Target: a volume per atom of 11.0 Å³, within 0.2 Å³, among 11 crystals that contain manganese. Candidates are computed one by one using PET-MAD-S 1.6 in UPET 0.3.1. The known mean atomic mass of each candidate:

| candidate | mean atomic mass (u) |
|---|---|
| Mn2WSn (Heusler) | 103.1 |
| Mn2B (I4/mcm) | 40.2 |
| Mn2FeNi (P4/mmm) | 56.1 |
| VMn (CsCl type) | 52.9 |
| TaNbV3Mn (R3m) | 80.3 |
| Mn3Ir (P6_3/mmc) | 89.3 |
| MnBe2 (P6_3/mmc) | 24.3 |
| MnBiO4 (Cmcm) | 54.7 |
| MnCu (R-3m) | 59.2 |
| NbMn (R-3m) | 73.9 |
| MnP (Pnma) | 43.0 |

Earlier results for crystals that contain manganese show that those with a higher mean atomic mass mostly have a larger volume per atom, which guides the choice.

First up is Mn2B: 8.6 Å³. Below the target, hence MnCu next, whose mean atomic mass of 59.2 u is higher. Result: 11.1 Å³. That is within tolerance. This crystal is the one looked for, and the search ends.